## Rh (fcc): the pressure that gives a wanted Fermi velocity

At which pressure does the Fermi velocity of Rh (fcc) reach 6.47 ×10⁵ m/s, within 0.02 ×10⁵ m/s? Calculations with PBEsol in the unnamed plane-wave code answer this. The possible settings are 0, 4, 8 and 12 GPa, and no others.

The first run, at 0 GPa, gives 6.25 ×10⁵ m/s.

Since the first run was already at an end of the range and came out too low, all remaining settings lie on one side. 8 GPa is next and gives 6.47 ×10⁵ m/s.

That matches 6.47 ×10⁵ m/s within tolerance, so the search stops here, after two runs.